Screening crystals that contain zinc for a desired minimum direct gap

This search covers 11 crystals that contain zinc. The target is a minimum direct gap of 1.43 eV, within 0.07 eV, calculated with LDA in SIESTA 5.4.2 for one candidate at a time. Values of formation energy from prior calculations are available for all candidates:

| candidate | formation energy (eV/atom) |
|---|---|
| Cu2ZnSnS4 (Pmn2_1) | -0.594 |
| MgZn3O4 (P3m1) | -2.081 |
| Zn4Te2SeS (P3m1) | -0.395 |
| Zn3CdS4 (P-43m) | -0.774 |
| ZnSn3O4 (R3m) | -1.370 |
| ZnGeAsP (I2_12_12_1) | -0.100 |
| Cu2ZnSnS4 (I-4) | -0.604 |
| Zn2Cd4Te3Se3 (P3m1) | -0.328 |
| ZnSn3O4 (Pmm2) | -1.429 |
| NaZnHI2 (Pmmm) | -0.787 |
| Mg2ZnCdS4 (Cm) | -1.158 |

The choice is guided by earlier results for crystals that contain zinc: in these, a higher formation energy mostly accompanies a smaller minimum direct gap. Starting with ZnGeAsP, the result is 0.73 eV. The value lies below the target. The next candidate has a lower formation energy: Cu2ZnSnS4 (I-4), at -0.604 eV/atom, which gives 0.27 eV. Contrary to expectation, the result for Cu2ZnSnS4 (I-4) moved away from the target. This shows that the formation energy alone is not decisive. The search proceeds. As the value is below the target, ZnSn3O4 (Pmm2) is tried next, having a lower formation energy (-1.429 eV/atom). It yields 1.65 eV. A linear estimate places the target at a formation energy of about -1.297 eV/atom. Among the remaining candidates, ZnSn3O4 (R3m) is nearest with -1.370 eV/atom, and its result is 1.43 eV. This lies within the tolerance of the target, and the crystal is the one looked for. The search ends after four runs.